An effective electron mass to order: choosing from crystals of space group P4/mmm

The task: find among 10 crystals of space group P4/mmm one whose effective electron mass is 0.691 mₑ, within 0.020 mₑ. I worked through the candidates one at a time with PBEsol in Quantum ESPRESSO 7.5. Before choosing, it helps to look at the band gap of the candidates, which earlier calculations have already supplied. The table below gathers them.

| candidate | band gap (eV) |
|---|---|
| CsCuICl | 0.346 |
| KN3 | 3.546 |
| InPb2SbO6 | 0.479 |
| LaScAl2O6 | 1.976 |
| Sr2CaAsBr3 | 1.299 |
| BaPbTe2 | 0.998 |
| BaCaTi2O6 | 1.829 |
| Ba3HfTi2O9 | 1.789 |
| KLaHf2O6 | 3.477 |
| Mg2SeS | 2.122 |

In earlier results for crystals of space group P4/mmm, a larger band gap is mostly paired with a larger effective electron mass. I used that pattern to decide which candidate to try.

I began with Sr2CaAsBr3 and got 0.381 mₑ.

Since the value is too low, I chose KLaHf2O6, with a band gap of 3.477 eV, which is larger. The result is 0.568 mₑ.

Falling short of the target, I turned to a crystal with a larger band gap, KN3 at 3.546 eV. It gives 0.692 mₑ.

That value is what I was looking for, so the search ends with this crystal.